## Matching a target electron affinity among films that contain barium

We look for an electron affinity of 1.63 eV, within 0.09 eV, among 10 films that contain barium. Each candidate is calculated in turn with HSE06@PBE in GPAW. All structures used here come from an earlier relaxation with r2SCAN. Earlier calculations give the following values of band gap for the candidates.

| candidate | crystal structure | film | band gap (eV) |
|---|---|---|---|
| BaCSNCl(010) | P2_1/m | 4.6 Å | 5.4 |
| BaCd2As2(10-11) | P-3m1 | 10.4 Å | 0.9 |
| BaCl2(111) | fluorite | 4.2 Å | 6.4 |
| BaSe(110) | rock salt | 13.9 Å | 2.5 |
| BaCdSbF(100) | P4/nmm | 6.8 Å | 0.9 |
| BaNa2S2(11-20) | P-3m1 | 6.8 Å | 2.9 |
| BaWO4(001) | I4_1/a | 6.3 Å | 6.5 |
| BaSnS2(010) | P2_1/c | 12.1 Å | 2.6 |
| BaZrS3(100) | Pnma | 14.2 Å | 2.4 |
| BaMgC2O6(11-20) | R-3m | 7.5 Å | 5.7 |

The choice is guided by a trend seen earlier for films that contain barium. Those with a larger band gap mostly show a smaller electron affinity.

1. The first candidate is BaCSNCl(010), with an electron affinity of 1.81 eV.
2. The result is too high. We move to a crystal with a larger band gap, BaMgC2O6(11-20) (5.7 eV), which gives 2.09 eV.
3. The result for BaMgC2O6(11-20) moved away from the target, against the rule of thumb. So band gap alone does not settle it, and the search goes on. Since the value lies above the target, we take BaWO4(001), whose band gap is larger at 6.5 eV. Its result is 1.49 eV.
4. From the last two results, a straight line meets the target at a band gap of roughly 6.3 eV. Among those left, BaCl2(111) is nearest with 6.4 eV, and its result is 1.67 eV.

Since this lies within the tolerance, the search ends with this crystal.